This entry follows a search among 11 crystals that contain iron for a density of 11.77 g/cm³, to within 0.30 g/cm³. Each candidate was calculated in turn with PET-OMat-S in UPET. The mean atomic mass of every candidate is already known and is listed below.

| candidate | structure | mean atomic mass (u) |
|---|---|---|
| Fe2CoPt | P-6m2 | 91.4 |
| ScFe2 | P6_3/mmc | 52.2 |
| Fe3Co2 | I4/mmm | 57.1 |
| GaFe6Sn | P-6m2 | 65.4 |
| FeMoB | Fmmm | 54.2 |
| LuFe2B2C | I4/mmm | 53.4 |
| Fe3HgC | Pm-3m | 76.0 |
| FeNiPdPt | Cmmm | 104.0 |
| GaFe3P | Pm-3m | 53.6 |
| Mn2FeNi4Pt | Pmm2 | 74.4 |
| FeIr3Sn4 | R3 | 138.4 |

The choice is guided by earlier results for crystals that contain iron. In these, crystals with a higher mean atomic mass mostly also have a higher density.

First in line is GaFe6Sn. Its density is 8.28 g/cm³. Below the target, so the search turns to a higher mean atomic mass. For FeNiPdPt, with a mean atomic mass of 104.0 u, the result is 12.67 g/cm³. The last two results, joined by a straight line, suggest a mean atomic mass of about 96.1 u. The nearest candidate still available is Fe2CoPt at 91.4 u. It gives 11.84 g/cm³. This crystal is the one we were looking for, so the search stops here.